The task is to set the pressure so that the density of CaSn2PbO6 (Amm2) is 7.26 g/cm³, give or take 0.02 g/cm³. We use PBE calculations in VASP. Only the following settings are possible for the runs: 0, 2, 4 and 8 GPa.

The first result, at 8 GPa, is 7.45 g/cm³. It is known that pressure raises the density. The current value is too high, so the next setting was 2 GPa. This run gave 7.16 g/cm³. The last two runs give a linear estimate of about 4.1 GPa. The nearest available setting is 4 GPa. It gives 7.27 g/cm³. That is close enough to the target of 7.26 g/cm³. The search stops here.

The next table shows every run in the order it was done.

| pressure (GPa) | density (g/cm³) |
|---|---|
| 8 | 7.45 |
| 2 | 7.16 |
| 4 | 7.27 |